Using VASP 6.6.1 with HSE06, we locate the pressure at which BaZrO3 (cubic perovskite) reaches a band gap of 4.76 eV to within 0.01 eV. A preceding relaxation with PBE provides the crystal structures used here. The available settings are limited to 0, 3, 6 and 9 GPa.

The first run, at 0 GPa, gives 4.62 eV.
Since the first run starts from the edge of the range and gives too low a value, the search can only move one way. The run with 6 GPa follows and gives 4.71 eV.
A linear estimate from the last two runs places the target near 9.3 GPa. We run the closest available setting, 9 GPa, and obtain 4.76 eV.
This value is within the tolerance, which ends the search.